# Screening crystals of space group P-6m2 for a target value of the elastic constant C12

Using PET-OMat-S+D3(BJ) in UPET, the elastic constant C12 is calculated for one candidate after another, in order to find which of 10 crystals of space group P-6m2 reaches 197 GPa within 3 GPa. Earlier calculations give the following values of volume per atom for the candidates.

```
candidate  volume per atom (Å³)
CsZnSb                   35.806
LaScO3                   18.561
WMo3Se2S6                18.055
InTe                     35.209
MoTeSe                   21.837
CsZnP                    27.880
AlInTe2                  32.594
LaLuO3                   19.711
CsZnAs                   30.456
WMoO4                    11.560
```

The choice is guided by earlier results for crystals of space group P-6m2: where the volume per atom is larger, the elastic constant C12 mostly takes a smaller value.

1. The first candidate is CsZnSb, whose elastic constant C12 comes out as 19 GPa.
2. The value is too low. Taking WMoO4 next, whose volume per atom is 11.560 Å³ and thus smaller, gives 199 GPa.

The result matches the target of 197 GPa within the tolerance, so this crystal is the one looked for, found after two runs.